Adjustment of pressure to meet a change in volume per atom specification for NaScO2 (I4_1/amd)

This memo reports a search for the pressure at which NaScO2 (I4_1/amd) has a change in volume per atom of -4.488 %, to within 0.200 %. All runs use PBEsol in Quantum ESPRESSO 7.5. Runs are available only at 1.5, 3, 4.5 and 6 GPa.

At 1.5 GPa, the starting point, the result is -1.197 %. Too high at the extreme setting means every candidate left lies on one side of it. The next run uses 4.5 GPa and returns -3.374 %. A straight line through the last two runs reaches the target at about 6.0 GPa. The nearest available setting is 6 GPa, which gives -4.372 %. This lies within tolerance of the target of -4.488 %, and the search ends after three runs.